For Zn2CdHgTe4 (Cm), the biaxial strain in the (001) plane giving a mean nearest-neighbour distance of 2.7252 Å within 0.0009 Å is located by calculations with PET-OMat-S in UPET 0.3.1. Calculations are available only at the following settings: -1, -0.5, 0, +0.5 and +1 %.

The search starts at −1 %, with a result of 2.7198 Å. It is known that stretching a crystal usually moves its atoms apart. As the value was too low, the search moved to 0 %, and the result was 2.7302 Å. Linear estimation from the last two runs places the target near −0.48 %. The closest available setting, −0.5 %, gives 2.7255 Å. This lies within the tolerance of the target value, and the search ends here.